### Mean nearest-neighbour distance of Mg5TeSe4 (I4/m) and the share of Se replaced by S required for a given value

The task is to find the share of Se replaced by S at which Mg5TeSe4 (I4/m) has a mean nearest-neighbour distance of 2.63 Å, to within 0.01 Å. The answer is sought through PBEsol calculations in VASP. The available runs are limited to the settings 0, 25, 50, 75 and 100 %.

Starting at 50 %, one obtains 2.60 Å. Since the result is too low and its trend with the setting is not yet known, a further run follows at 75 %, with 2.57 Å. A straight line through the last two runs reaches the target at about 25 %. The nearest available setting, 25 %, gives 2.63 Å. The result meets the target within the tolerance, and the search stops here, after three runs.